Choice of biaxial strain in the (10-10) plane for a target volume per atom in Zr (hcp)

Task: find the biaxial strain in the (10-10) plane that brings the volume per atom of Zr (hcp) to 23.606 Å³ (tolerance 0.040 Å³). Method: PBE, program: CP2K. The calculations are restricted to the settings 0, +1, +2 and +3 %.

First run: 0 %, result 23.380 Å³. The current result is too low. It is known that stretching a crystal usually gives it more volume. The search therefore moves to +1 %, which yields 23.630 Å³. The deviation from the target 23.606 Å³ is within the tolerance. The search ends here.